# Target lattice parameter a for Mg2Cd2Te3Se (C2): a scan over share of Te replaced by Sb

The aim is to find the share of Te replaced by Sb at which the lattice parameter a of Mg2Cd2Te3Se (C2) reaches 14.2913 Å, within 0.0200 Å. Calculations with r2SCAN in the unnamed plane-wave code answer this. Calculations could be carried out at 0, 5.56, 8.33 and 16.67 % and at no other settings.

At 8.33 %, the calculation yields 14.4704 Å. The target is lower than this. A second point at 5.56 % is taken to find the direction. It returns 14.3747 Å. The last step went the right way but not far enough. The next run is at 0 %, further on. It gives 14.2884 Å. This value meets the target of 14.2913 Å within the tolerance. The search is complete.